One candidate at a time, CHGNet 0.3.0 calculations in the chgnet package give the density of 8 crystals that contain iron, until one reaches 6.008 g/cm³ within 0.200 g/cm³.

Below, the mean atomic mass is listed for each candidate. These values are already known.

```
candidate,structure,mean atomic mass (u)
FeS,NiAs type,44.0
MnFe,P4/mmm,55.4
FeNi4Ru3,R-3m,74.2
FePd3,R-3m,93.8
Fe2PO5,I4_1/amd,27.8
BaCaNbFeO6,F-43m,42.2
SrCaFe2O6,P4/mmm,33.5
TaFeSb,half-Heusler,119.5
```

The choice of candidate follows a pattern seen earlier for crystals that contain iron. Where the mean atomic mass is higher, the density is mostly higher as well.

First comes BaCaNbFeO6, whose density is 5.293 g/cm³. Since the value falls short of the target, MnFe follows, with a higher mean atomic mass of 55.4 u. It yields 8.722 g/cm³. A straight line through the last two results puts the target at a mean atomic mass of about 45.0 u. Of the remaining candidates, FeS comes nearest, with 44.0 u, and it gives 6.041 g/cm³. That settles the search: this crystal is the one wanted.